For AlGa3O6 (R3), the biaxial strain in the (0001) plane giving a band gap of 3.248 eV within 0.030 eV is located by calculations with PBEsol in Quantum ESPRESSO 7.5. Calculations are available only at the following settings: 0, +1, +2 and +3 %.

Run 1 is made at +2 % and gives 2.949 eV. Too low so far. The direction cannot be inferred from a single run, so the next run is at +3 %, with a result of 2.738 eV. Linear estimation from the last two runs places the target near +0.6 %. The closest available setting, +1 %, gives 3.141 eV. From a straight line through the two latest runs, the target lies at about +0.5 %. The nearest setting available is 0 %. It gives 3.312 eV. Neither 0 % nor +1 % gives a result within the tolerance of the target value, although the target of 3.248 eV lies between their results and no setting lies between them. The best available result is 3.312 eV, at 0 %. By linear interpolation, the target would be reached near +0.4 %.

For reference, the runs are tabulated below in the order in which they were made.

| strain (%) | band gap (eV) |
|---|---|
| 2 | 2.949 |
| 3 | 2.738 |
| 1 | 3.141 |
| 0 | 3.312 |